Which of 9 films that contain indium has a surface energy of 1.147 J/m², within 0.050 J/m²? We calculate the surface energy one candidate at a time with PET-MAD-S 1.6 in UPET.

Earlier calculations already provide the mean nearest-neighbour distance for every candidate, listed here.

\begin{tabular}{lrrr}
\hline
candidate & crystal structure & film & mean nearest-neighbour distance (Å) \\
\hline
AlIn2As3(100) & I-4m2 & 8.5 Å & 2.54 \\
Al2GaIn2As5(010) & Cm & 4.2 Å & 2.44 \\
Sc2InN3(100) & C2/m & 4.7 Å & 2.20 \\
AlIn3N4(11-20) & P3m1 & 3.4 Å & 1.95 \\
YSc2InN4(100) & I4/mmm & 7.0 Å & 2.26 \\
InN(110) & rock salt & 11.5 Å & 2.27 \\
Ca3In2As4(001) & Pnnm & 6.5 Å & 2.74 \\
In4Te3O3(010) & Cm & 8.3 Å & 2.30 \\
Al2In3P5(11-20) & R3m & 4.1 Å & 2.39 \\
\hline
\end{tabular}

Among films that contain indium, a larger mean nearest-neighbour distance has mostly gone with a lower surface energy in earlier results, and the search uses this as a guide.

First, AlIn2As3(100): the result is 0.643 J/m².

To raise the value, the next candidate has a smaller mean nearest-neighbour distance. This is Al2GaIn2As5(010) at 2.44 Å, giving 0.563 J/m².

Against the rule of thumb, Al2GaIn2As5(010) took the value further from the target. The mean nearest-neighbour distance alone does not decide the outcome, and we go on. To raise the value, the next candidate has a smaller mean nearest-neighbour distance. This is YSc2InN4(100) at 2.26 Å, giving 1.169 J/m².

This crystal falls within the tolerance and is therefore the match. The search took three runs.